**Candidates among crystals that contain titanium for a wanted formation energy**

Here is how I searched 12 crystals that contain titanium for a formation energy of −0.8433 eV/atom, within 0.1000 eV/atom. The runs used PBE in SIESTA, one candidate at a time.

Each candidate's mean atomic mass was already available:

| candidate | mean atomic mass (u) |
|---|---|
| Y4Ti2MnCuO12 (P-1) | 38 |
| Ti2Mo2CN3 (Pmm2) | 43 |
| ZrHf2TiO8 (P-4m2) | 52 |
| TiNbGe2 (Amm2) | 72 |
| Ti3TaO8 (P2/m) | 38 |
| Ti6CrAlC4 (P-6m2) | 35 |
| Ti3NbSi2Ge2 (Pmm2) | 55 |
| HfTiC2 (P4/nmm) | 63 |
| Ti2NbVO8 (Cmm2) | 31 |
| TiV2WS8 (C2/m) | 49 |
| TiWMoC2 (R3m) | 70 |
| SrTiAl2O6 (P-3m1) | 29 |

Earlier results for crystals that contain titanium show that those with a higher mean atomic mass mostly have a higher formation energy. I used that to pick the next candidate.

The first run was for Ti2Mo2CN3. It gave a formation energy of −1.0176 eV/atom. That is too low, so I picked a crystal with a higher mean atomic mass: ZrHf2TiO8, at 52 u. It gave −3.3226 eV/atom. ZrHf2TiO8 went the wrong way, despite the rule of thumb. Mean atomic mass clearly isn't the whole story. The search continued. A higher mean atomic mass should raise the result, so TiNbGe2 (72 u) follows and gives −0.3184 eV/atom. A straight line through the two latest results hits the target at a mean atomic mass of about 69 u. The best match left is TiWMoC2, at 70 u, and it gave −0.2685 eV/atom. The rule of thumb failed for TiWMoC2. Its result moved away from the target, so mean atomic mass doesn't decide everything. The search went on. As the result is above the target, the next candidate should have a lower mean atomic mass. HfTiC2, at 63 u, comes out at −0.9220 eV/atom. This one fits, so I stopped here.